## Finding a crystal with a given minimum direct gap among crystals of space group P6_3/mmc that contain oxygen

Among 11 crystals of space group P6_3/mmc that contain oxygen, we looked for a crystal whose minimum direct gap came to 3.159 eV, to within 0.100 eV, running r2SCAN in GPAW 26.7.0 for one candidate at a time. All the crystal structures had been relaxed beforehand with PBEsol, and those were the structures the calculations used. This was the mean atomic mass we already knew for each candidate:

| candidate | mean atomic mass (u) |
|---|---|
| AlAgO2 | 41.7 |
| AgBiO2 | 87.2 |
| GeO2 | 34.9 |
| SnO2 | 50.2 |
| LiO | 11.5 |
| InCuO2 | 52.6 |
| AlInO3 | 38.0 |
| GaInO3 | 46.5 |
| CsInO2 | 69.9 |
| SiO2 | 20.0 |
| LuAlO3 | 50.0 |

Among crystals of space group P6_3/mmc that contain oxygen, earlier results showed a higher mean atomic mass mostly going with a smaller minimum direct gap, and that guided which candidate we picked.

First up was GeO2. Its minimum direct gap was 3.571 eV. With the result above the target, we chose AlAgO2, which had a higher mean atomic mass at 41.7 u, and got 3.163 eV. That matched the target of 3.159 eV, and the search ended after two runs.